## Screening crystals that contain cadmium by band gap

We searched 11 crystals that contain cadmium for a band gap of 1.176 eV within 0.080 eV, running LDA in VASP 6.6.1 on one candidate at a time. All structures had first been relaxed with HSE06. Below is the mean atomic mass of each candidate, which was known before the search.

| candidate | structure | mean atomic mass (u) |
|---|---|---|
| Al2GaCd3Sb3Te3 | Cm | 101 |
| CdP2 | Pna2_1 | 58 |
| ZnCd5Se6 | C2 | 92 |
| CdCu2GeSe4 | I-4 | 79 |
| GaCdCuS3 | Cm | 57 |
| Mg2CdSeS2 | Cmc2_1 | 51 |
| GaCdSbTe | R3m | 108 |
| ZnCd2Se3 | I2_12_12_1 | 88 |
| CdZnS2 | I-42d | 60 |
| CdCN2 | R-3m | 38 |
| Cd4SiGeO8 | P2/m | 48 |

For crystals that contain cadmium, a higher mean atomic mass had mostly come with a smaller band gap in earlier results, so the search followed that trend. For the first candidate, ZnCd5Se6, the band gap came out as 0.000 eV. The result was below the target, so CdZnS2 came next, at a lower mean atomic mass of 60 u. It gave 1.231 eV. This was the crystal the search had been looking for, found after two runs.